Which of 10 crystals of four elements has a volume per atom of 23.092 Å³, within 0.600 Å³? We answer this by calculating one candidate at a time with PBEsol in SIESTA 5.4.2. Each candidate is listed below with its mean atomic mass, which is known in advance.

| candidate | structure | mean atomic mass (u) |
|---|---|---|
| In2H2ClF3 | Fmmm | 41 |
| RbTi2PC | P4mm | 45 |
| LaGaPt2Ge | Pmm2 | 134 |
| CdHgSn2Te4 | Cm | 133 |
| InAgTeS | R3m | 96 |
| Mn6ZnGeC2 | P4/mmm | 49 |
| ZrTi3Si2Ge2 | Pmmm | 55 |
| CsKICl | P4/mmm | 84 |
| NbCu3Se2S2 | Cmm2 | 63 |
| GaAgSeS | I2_12_12_1 | 72 |

Earlier results for crystals of four elements show that those with a higher mean atomic mass mostly have a larger volume per atom. This guides the choice of the next candidate.

We begin with NbCu3Se2S2. Result: 21.216 Å³. That is too low, so a crystal with a higher mean atomic mass is next: GaAgSeS, with a mean atomic mass of 72 u. It gives 22.990 Å³. That meets the target of 23.092 Å³, so the search stops with this crystal.